We look for the biaxial strain in the (001) plane that brings the volume per atom of Si2N2O (Cmc2_1) to 12.313 Å³, within 0.030 Å³, using LDA calculations in the unnamed code. Only the settings 0, +1, +2 and +3 % are available for runs.

At 0 % the first run gives 11.739 Å³. +2 % is chosen next, because the value is too low and stretching a crystal usually gives it more volume. It gives 12.129 Å³.

Drawing a straight line through the last two results puts the target near +2.9 %. The run at +3 %, the nearest setting, gives 12.313 Å³. The target 12.313 Å³ is met within the tolerance, and the search ends.